## Finding the thickness of a film with (010) faces that gives NbW (Cmmm) the wanted surface energy

For NbW (Cmmm), we search for the thickness of a film with (010) faces that gives a surface energy of 2.68 J/m², within 0.02 J/m². Each run uses SevenNet-0 in SevenNet 0.13.0. We can run the calculations only at 6.8, 11.4, 15.9 and 20.5 Å.

We start at 6.8 Å and get 3.12 J/m². We begin at the edge of the range and get a value that is too high. This leaves one direction open, so we continue with 15.9 Å and obtain 2.65 J/m². We take 11.4 Å next, as the target lies between the values at 6.8 Å and 15.9 Å. This run gives 2.69 J/m². This meets the target of 2.68 J/m² within the tolerance, which ends the search after three runs.